At what pressure is the volume per atom of WTeO6 (P4/mmm) equal to 13.497 Å³, within 0.050 Å³? SevenNet-0 calculations in SevenNet 0.13.0 give the answer. Calculations can be done at 0, 5, 10 and 15 GPa and at no other setting.

A run at 15 GPa yields 13.221 Å³.

5 GPa comes next, because pressure lowers the volume per atom and the value so far is too low. It gives 13.805 Å³.

A linear estimate from the last two runs puts the target near 10.3 GPa. The closest setting, 10 GPa, gives 13.493 Å³.

Close enough to the target. Search finished after three runs.